Our aim is a volume per atom of 12.54 Å³ for MgZnO2 (R3m), within 0.03 Å³, by choosing the biaxial strain in the (0001) plane. We find the right setting through PBE calculations done with VASP 6.6.1. For this question, results are available only for -1.6, -0.8, 0, +0.8 and +1.6 %.

We start with 0 % and obtain 12.28 Å³. The result is too low. Physics helps with the next choice here: stretching a crystal usually gives it more volume. Following this, we move to +0.8 %, which gives 12.41 Å³. A straight line through the last two runs reaches the target at about +1.60 %. The nearest setting available is +1.6 %, which gives 12.54 Å³. Since this falls within the tolerance, the search ends after three runs.